Runs with PBEsol in VASP are used to determine the biaxial strain in the (001) plane at which Ti4Nb3Al9 (P4/mmm) has a mean nearest-neighbour distance of 2.79 Å, within 0.01 Å. Results can only be obtained for -3, -2, -1 and 0 %.

The search begins at -1 %, which gives 2.77 Å. At this stage the result is too low. It is known that stretching a crystal usually moves its atoms apart, so the search moved to 0 %, which gave 2.80 Å. This lies within the tolerance, so the search ends here.